Tuning the mean nearest-neighbour distance of CaSiO3 (cubic perovskite) through the pressure

The aim of this part of the work was to locate the pressure for which the mean nearest-neighbour distance of CaSiO3 (cubic perovskite) equals 1.912 Å within a tolerance of 0.001 Å. The calculations were carried out with PBEsol in VASP. Since runs are possible only at 0, 3, 6 and 9 GPa, the answer is restricted to these values.

At 0 GPa, the initial run gives 1.935 Å.

It is known that pressure usually brings the atoms closer together. As the current result was too high, this pointed to 6 GPa as the next setting, and the run there gave 1.920 Å.

Drawing a straight line through the last two points suggests that the target is reached at roughly 9.2 GPa. At the nearest available setting, 9 GPa, the calculation yields 1.912 Å.

The result is thus within the tolerance, and the search concluded after three runs in total.

The table below lists all of the runs described above in the order in which they were performed.

| pressure (GPa) | mean nearest-neighbour distance (Å) |
|---|---|
| 0 | 1.935 |
| 6 | 1.920 |
| 9 | 1.912 |